Which of 9 crystals that contain hafnium has a formation energy of -0.851 eV/atom, to within 0.100 eV/atom? The formation energy is calculated for one candidate after another with PBEsol in Quantum ESPRESSO 7.5.

Listed here is mean nearest-neighbour distance for the candidates, as found in earlier calculations.

```
candidate	mean nearest-neighbour distance (Å)
Zr2HfPb3O9 (Cmmm)	2.1757
HfMoSi4 (P4/mmm)	2.6258
HfTi3ZnAu (Cm)	2.7639
ZrHfRu2Sb2 (R3m)	2.7030
Zr3Hf2C2N3 (Immm)	2.2647
BaZrHfPbO6 (I-4)	2.2085
KLaHf2O6 (I-42m)	2.1788
NaHf2BiO6 (Fm-3m)	2.2008
HfSiO4 (I-4m2)	1.8301
```

In earlier results for crystals that contain hafnium, mean nearest-neighbour distance and formation energy mostly rise together: a larger mean nearest-neighbour distance goes with a higher formation energy. This guides the choice. The first candidate is HfSiO4, with a formation energy of -3.032 eV/atom. Too low. Next is Zr3Hf2C2N3, whose mean nearest-neighbour distance of 2.2647 Å is larger, with a result of -1.617 eV/atom. The value lies below the target. A candidate with a larger mean nearest-neighbour distance is needed. HfMoSi4, at 2.6258 Å, gives -0.520 eV/atom. With three runs completed, the search comes to an end without finding the wanted crystal. Both the results and the rule behind the search point to a mean nearest-neighbour distance between 2.2647 Å and 2.6258 Å. Among the candidates not yet computed, none has a value in that interval. The best result remains HfMoSi4's, with -0.520 eV/atom.